Which of 12 sheets that contain selenium had an electron affinity of 3.689 eV, within 0.060 eV? To find out, we calculated the electron affinity of one candidate at a time, using r2SCAN in GPAW. As a first step, done beforehand, the crystal structures had been relaxed with r2SCAN+D3(BJ).

The following table shows the band gap for each candidate, taken from earlier calculations.

```
candidate                   form  band gap (eV)
MoTeSe                  4 layers          0.623
Pt2SnSe4S2          single layer          1.927
Bi2Se3                  3 layers          0.718
NbSeSBr2                2 layers          1.347
Hf2TeSeS2           single layer          0.357
HfSe2                   2 layers          0.908
AlSe                single layer          2.315
InSe                    3 layers          1.255
BiSbTe2Se           single layer          0.932
SnSe2       parallel, Se over Se          1.047
Sn4TeSe4S3          single layer          1.017
GaSe                    3 layers          1.885
```

Our choice was guided by earlier results for sheets that contain selenium. In those, a larger band gap had mostly come with a smaller electron affinity.

We started with Sn4TeSe4S3. Its electron affinity was 5.246 eV.

This was too high, so next we chose a crystal with a larger band gap: AlSe, whose band gap is 2.315 eV. It gave 3.741 eV.

Since this matched the target of 3.689 eV closely enough, we had found the crystal we wanted.